The share of O replaced by S required for the lattice parameter c of Zr2HfTiO8 (C222) to reach 7.0537 Å, within a tolerance of 0.0400 Å, is located by a series of PBEsol runs in Quantum ESPRESSO 7.5. The search was confined to the discrete settings 0, 25, 75 and 100 %.

A value of 6.9317 Å results from the initial calculation at 75 %. Since the value is too low and its dependence on the setting is not yet known, a run at 25 % is added, giving 6.2631 Å. Since the previous step increased the deviation, a run on the opposite side, at 100 %, is performed and gives 7.0382 Å. With this value, the target of 7.0537 Å is reached within the tolerance after three runs, and the search was stopped.